Screening of crystals that contain sodium for a target formation energy

This section searches 13 crystals that contain sodium for a formation energy of −2.3045 eV/atom, within 0.0800 eV/atom. Calculations are done individually with MACE 0.3.16, using MACE-MPA-0. Values of mean nearest-neighbour distance for each candidate, from earlier calculations, are listed below.

| candidate | structure | mean nearest-neighbour distance (Å) |
|---|---|---|
| Na2SnCl6 | P4/mnc | 2.56 |
| Na2NbCuO4 | P-6m2 | 2.05 |
| Na3Al2AgB2S8 | C2 | 2.18 |
| Na2Al3AgO6 | C2/c | 2.06 |
| NaBiO2 | P6_3/mmc | 2.22 |
| Na2MgGeO4 | Pmm2 | 2.05 |
| Na2Sb2SeO3 | Imm2 | 2.28 |
| NaCdHBr2 | Pmmm | 2.56 |
| NaMgSb | P4/nmm | 3.00 |
| Na3PO4 | Pnma | 1.82 |
| Na2CdSn | P6_3/mmc | 3.12 |
| Na3CuO2 | R-3c | 2.10 |
| NaGdGa6 | P4/mmm | 2.99 |

Earlier results for crystals that contain sodium show that those with a larger mean nearest-neighbour distance mostly have a higher formation energy. This guides the choice of candidates.

First run: Na2SnCl6, with a formation energy of −1.4419 eV/atom.

Above target. Next is Na2NbCuO4, with a smaller mean nearest-neighbour distance (2.05 Å). Result: −1.7093 eV/atom.

The result exceeds the target. The next candidate has a smaller mean nearest-neighbour distance: Na3PO4 (1.82 Å), which gives −2.3189 eV/atom.

This crystal is the one sought, and the search ends.